Adjusting the pressure until Sc2ZnSnO6 (P-6m2) has the required volume per atom

Which pressure puts the volume per atom of Sc2ZnSnO6 (P-6m2) at 11.81 Å³, within 0.03 Å³? Calculations with PBEsol in GPAW 26.7.0 settle it. Runs are only available at 0, 2, 4 and 8 GPa.

The first run, at 0 GPa, gives 11.97 Å³.
So far the result is too high. Because pressure lowers the volume per atom, the setting moves to 2 GPa, which gives 11.83 Å³.
That is close enough, so the search stops after two runs.